**Adjustment of share of Ag replaced by Li to obtain a prescribed refractive index for AgI (wurtzite)**

The share of Ag replaced by Li at which the refractive index of AgI (wurtzite) equals 2.2 within 0.1 is sought. Calculations are carried out with PBEsol in VASP. The available settings are limited to 16.7, 66.7, 83.3 and 100 %, and no runs are possible at other values.

A first calculation at 66.7 % yields 2.0. As the value falls short of the target and the direction of change is not yet known, a further run at 16.7 % is carried out. It yields 2.2. With this result inside the tolerance, the search is complete after two runs.